Using SevenNet-l3i5 in SevenNet, we calculate the volume per atom of 11 crystals that contain yttrium one at a time until we find one at 10.017 Å³, within 0.200 Å³. The mean atomic mass is already known for each candidate and is listed in the table below.

| candidate | structure | mean atomic mass (u) |
|---|---|---|
| YN | rock salt | 51.46 |
| Y6AlGaC2 | Fm-3m | 65.42 |
| YTi3O6 | R3 | 32.85 |
| YIn2BiO6 | P-3m1 | 62.35 |
| Li4YNbO6 | C2 | 25.46 |
| Y6ScInN8 | C2/m | 50.33 |
| YGa2InO6 | R3 | 43.92 |
| Y2ScGaN4 | R-3m | 43.56 |
| YFe3 | R-3m | 64.11 |
| YScAl2O6 | I-42m | 28.38 |
| YSc2InN4 | I4/mmm | 43.71 |

Within crystals that contain yttrium, earlier results link a higher mean atomic mass to a larger volume per atom in most cases. This relation shapes the choice of candidates.

Our first calculation was for Y2ScGaN4. Its volume per atom is 12.705 Å³. The target lies lower, so we went to a crystal with a lower mean atomic mass: YScAl2O6, at 28.38 u, which gives 9.960 Å³. That matches the target of 10.017 Å³ within the tolerance, and the search ends after two runs.